Using PBEsol in VASP 6.6.1, we search for the strain along [1-100] under uniaxial stress at which the minimum direct gap of MgCd2Te2Se (P3m1) equals 0.757 eV within 0.005 eV. The available settings are limited to -2.4, -1.6, -0.8 and 0 %.

The first run, at 0 %, gives 0.828 eV.

Result of the first run: too high, at the end of the range of settings. The search therefore continues on the one remaining side, with -1.6 %, which gives 0.756 eV.

That lies within tolerance of the target of 0.757 eV. The search ends after two runs.

Interpolated between runs, exactly 0.757 eV corresponds to about -1.578 %.